Selecting from crystals of four elements by Debye temperature

We have 10 crystals of four elements and want one with a Debye temperature of 715.6 K, give or take 20.0 K. The Debye temperature is obtained from r2SCAN+D3(BJ)-ATM calculations in the unnamed code, for one candidate after another. The mean nearest-neighbour distance of each candidate is known from earlier calculations and is listed below.

```json
[
  {"candidate": "BaLi2GeSe4", "structure": "I-42m", "mean nearest-neighbour distance (Å)": 2.5421},
  {"candidate": "GaIn3SbAs3", "structure": "Amm2", "mean nearest-neighbour distance (Å)": 2.6019},
  {"candidate": "LaTaGe2O8", "structure": "I-4m2", "mean nearest-neighbour distance (Å)": 1.8357},
  {"candidate": "AlBPN", "structure": "P3m1", "mean nearest-neighbour distance (Å)": 1.7678},
  {"candidate": "GaIn3As3P", "structure": "Amm2", "mean nearest-neighbour distance (Å)": 2.5024},
  {"candidate": "MgCdSeS", "structure": "P3m1", "mean nearest-neighbour distance (Å)": 2.5220},
  {"candidate": "Al2InSbP2", "structure": "P3m1", "mean nearest-neighbour distance (Å)": 2.4263},
  {"candidate": "MgZnSeS", "structure": "P3m1", "mean nearest-neighbour distance (Å)": 2.3868},
  {"candidate": "KLaHf2O6", "structure": "P4/mmm", "mean nearest-neighbour distance (Å)": 2.2062},
  {"candidate": "KBa4P3O", "structure": "I4/mcm", "mean nearest-neighbour distance (Å)": 2.6618}
]
```

For crystals of four elements, previous results suggest that the Debye temperature is mostly lower where the mean nearest-neighbour distance is larger. The choice is guided by this.

Our first choice is MgZnSeS. Its Debye temperature is 296.4 K.

Since this falls short, we choose a candidate with a smaller mean nearest-neighbour distance, namely LaTaGe2O8 (1.8357 Å). Its result is 464.9 K.

The result lies below the target. We therefore move to AlBPN, with a smaller mean nearest-neighbour distance of 1.7678 Å, and obtain 949.2 K.

It is worth recording where this search finishes. The bounds on the mean nearest-neighbour distance are 1.7678 Å and 1.8357 Å, fixed by the results so far and by the guiding rule, and no untried crystal falls between them. The best we managed was 949.2 K, for AlBPN, after three runs in total.